## Data on SrTiO3 (P4mm): biaxial strain in the (001) plane and the resulting band gap

The aim is to find the biaxial strain in the (001) plane at which the band gap of SrTiO3 (P4mm) reaches 3.29 eV, to within 0.02 eV. The band gap is calculated with G0W0@LDA in ABINIT. The geometries were taken from an earlier relaxation with PBEsol. Calculations are available only at the following settings: -0.8, 0, +0.8 and +1.6 %.

A first calculation at -0.8 % gives 3.58 eV.

The first run was made at a setting at one end of the range, and its value was too high, so only settings on one side remain. The next run therefore uses +0.8 %, which gives 3.37 eV.

Drawing a straight line through the last two results gives about +1.41 % for the target. The run is made at +1.6 %, the nearest available setting, and yields 3.28 eV.

This is within the tolerance, and the search ends after three runs.